The aim is to find the strain along [010] under uniaxial stress at which the minimum direct gap of BC2N (Pmm2) reaches 1.90 eV, within 0.03 eV. This is determined by a series of r2SCAN calculations in Quantum ESPRESSO. The crystal structures used in these calculations had previously been relaxed with PBE. Calculations are available only at the following settings: 0, +1.5, +3 and +4.5 %.

The search begins at 0 %, where the result is 2.08 eV.

The first run lay at the limit of the available settings, and its value is too high. Of the settings left, +3 % is taken next. The result is 1.70 eV.

According to a linear estimate based on the last two runs, the target should be met at about +1.4 %. At +1.5 %, the nearest setting that can be used, the result is 1.90 eV.

The result lies within the tolerance, so the search is concluded.

The following table summarises all runs in the sequence in which they were performed.

| strain (%) | minimum direct gap (eV) |
|---|---|
| 0 | 2.08 |
| 3 | 1.70 |
| 1.5 | 1.90 |